## Finding a crystal with the right maximum atomic spin moment among films with (110) faces that contain platinum

We have 8 films with (110) faces that contain platinum and want the one whose maximum atomic spin moment is 2.06 μB, within 0.05 μB. Each candidate gets its own PBEsol calculation in FLEUR, one after another. All crystal structures had been relaxed with PBE before these calculations were run.

Here is the density of states near the Fermi level for each candidate, taken from earlier calculations:

\begin{tabular}{lrrr}
\hline
candidate & crystal structure & film & DOS within 0.2 eV of the Fermi level (states/eV per atom) \\
\hline
CoNiPt2(110) & Pmmm & 8.7 Å & 1.256 \\
Ni2CuPt(110) & – & 8 Å, Cu at the surface & 1.542 \\
CoPt(110) & P4/mmm & 11.4 Å & 1.319 \\
FeCoPt2(110) & Pmmm & 6.6 Å & 1.038 \\
Ni2AuPt(110) & – & 8 Å, Au at the surface & 1.479 \\
Al3Co5Pt2(110) & – & 10 Å, Pt at the surface & 1.029 \\
Ni5Pt2(110) & – & 9 Å, Pt at the surface & 1.766 \\
NiPt(110) & P4/mmm & 15.4 Å & 1.579 \\
\hline
\end{tabular}

Among earlier results for films with (110) faces that contain platinum, those with a higher density of states near the Fermi level mostly have a smaller maximum atomic spin moment, so that is what guides the choice here.

The first candidate is Ni2CuPt(110), with a maximum atomic spin moment of 0.70 μB. Since that is too low, FeCoPt2(110), with a lower density of states near the Fermi level of 1.038 states/eV per atom, is next. Result: 3.10 μB. A straight line through the last two results puts the target at a density of states near the Fermi level of about 1.256 states/eV per atom. Among the candidates left, CoNiPt2(110) comes nearest with 1.256 states/eV per atom, and it gives 2.04 μB. That matches the target of 2.06 μB, so this is the crystal the search was after.